# Dependence of the ionisation energy of MgSiN2 (P3m1) on the thickness of a film with (11-20) faces and search for a target value

The question addressed here is which thickness of a film with (11-20) faces yields an ionisation energy of 4.98 eV for MgSiN2 (P3m1), within 0.02 eV. It is answered by PBEsol calculations in VASP. Only the settings 4.6, 6.2, 7.7 and 9.3 Å could be sampled in the runs.

The search is started at 7.7 Å, which yields 4.80 eV. A second run is required because the first value lies below the target and a single point does not indicate the direction. At 4.6 Å, 5.16 eV is obtained.

The target is bracketed by the runs at 4.6 Å and 7.7 Å. A calculation at 6.2 Å, between the two, gives 4.98 eV. The target value, 4.98 eV, is thus reached within the tolerance, and the search was stopped.